The task is to find the strain along [100] under uniaxial stress that brings the volume per atom of GaAlP2 (P-4m2) to 20.279 Å³, within 0.020 Å³. Each run is an r2SCAN+D3(BJ) calculation in GPAW 26.7.0. Runs are available only at -0.8, 0, +0.8 and +1.6 %.

We begin at 0 %. The result is 20.318 Å³.

At this point the value is too high. A known fact helps here: stretching a crystal usually gives it more volume. It points the search toward -0.8 %. The value for -0.8 % is 20.236 Å³. The search ends without a match. Settings -0.8 % and 0 % sit next to each other. Their results enclose 20.279 Å³. Neither is close enough. The best run is 0 %, giving 20.318 Å³. A linear estimate places the target at about -0.38 %.